# Searching over the pressure for a wanted mean nearest-neighbour distance of Al4Sb2AsP (Pmm2)

We vary the pressure for Al4Sb2AsP (Pmm2). The goal is a mean nearest-neighbour distance of 2.442 Å, within 0.004 Å. The calculations use PBEsol in VASP. The calculations can be done only at 0, 2, 4 and 8 GPa.

The first setting tried is 0 GPa. It yields 2.488 Å. So far the result is too high. Since pressure usually brings the atoms closer together, we move to 2 GPa. The result is 2.464 Å.

A linear estimate from the last two runs points to about 3.8 GPa. We take the nearest setting, 4 GPa. The result is 2.443 Å. The result agrees with 2.442 Å within the tolerance. The search ends after three runs.